### Finding the strain along [100] under uniaxial stress that gives Al3B5N8 (Cm) a chosen minimum direct gap

The task: find the strain along [100] under uniaxial stress at which Al3B5N8 (Cm) has a minimum direct gap of 3.772 eV, give or take 0.010 eV. Calculations with r2SCAN, run in VASP 6.6.1, will answer it. Before you choose, check which settings are available. The calculations exist only for -2, -1, 0, +1 and +2 %.

The first calculation, at 0 %, gives 3.837 eV. This value is above the target, and one point alone does not show the direction to move. A second run at -2 % gives 3.685 eV. Using a straight line through the two latest results, the estimate is about -0.9 %. The closest setting we can use is -1 %, and it yields 3.772 eV. This result is close enough to the target of 3.772 eV, and the search stops here after three runs.

For reference, here are all the runs from this walkthrough, listed in the order they were carried out.

```
strain (%)  minimum direct gap (eV)
0                             3.837
-2                            3.685
-1                            3.772
```